Which of 9 crystals of space group I4/mmm has a phonon-limited resistivity at 300 K of 4.0 μΩ cm, within 0.6 μΩ cm? We calculate the phonon-limited resistivity at 300 K one candidate at a time with PBEsol in the unnamed code.

The table below lists the Fermi velocity for every candidate, taken from earlier calculations.

| candidate | mean Fermi velocity (×10⁵ m/s) |
|---|---|
| Cu3Pd | 7.784 |
| TaNi3 | 4.372 |
| Pd3Pt | 2.698 |
| TiGa3 | 5.557 |
| Hf2Au | 4.945 |
| Ta2PtRu | 5.721 |
| Au3Pd | 9.175 |
| Pt | 6.730 |
| Ag3Pd | 9.839 |

Earlier results for crystals of space group I4/mmm show that those with a higher Fermi velocity mostly have a lower phonon-limited resistivity at 300 K. We use this to guide the choice.

The search begins with Ta2PtRu, which gives 16.5 μΩ cm. We need to come down, so we try a higher Fermi velocity: Au3Pd at 9.175 ×10⁵ m/s, which gives 2.1 μΩ cm. That is too low, so the next candidate should have a lower Fermi velocity: Cu3Pd, with 7.784 ×10⁵ m/s. It gives 2.1 μΩ cm. With the result below the target, the next choice is Pt, which has a lower Fermi velocity of 6.730 ×10⁵ m/s. Its result is 4.3 μΩ cm. That meets the target of 4.0 μΩ cm, and this crystal is the one we were after.